### Biaxial strain in the (001) plane and the volume per atom of SrTiO3 (cubic perovskite)

Calculations with LAK in VASP 6.6.1 were used to find at which biaxial strain in the (001) plane the volume per atom of SrTiO3 (cubic perovskite) came to 11.994 Å³, within 0.040 Å³. Runs were possible only at -4.5, -3, -1.5 and 0 %.

A first run was made at -3 %, giving 11.765 Å³.

At this point the result was too low. It is known that stretching a crystal usually gives it more volume, so the search moved to 0 %. This gave 12.256 Å³.

The straight line through the two latest points met the target at about -1.6 %. At -1.5 %, the nearest available setting, the result was 12.005 Å³.

The run at -1.5 % gave 12.005 Å³, close enough to 11.994 Å³, so no further runs were made. The search took three runs.